### Which biaxial strain in its plane yields the wanted work function in TaS2 (single layer)

The goal is the biaxial strain in its plane at which TaS2 (single layer) has a work function of 6.030 eV, to within 0.006 eV. Each run uses PBE in CP2K. Calculations can be done for 0, +1, +2 and +4 % and for no other setting.

Start at 0 %. This gives 5.967 eV. The value from the first run is too low. That run used an extreme setting, so every remaining setting lies on one side. We try +2 % next and get 6.028 eV. This is within the tolerance. The search ends.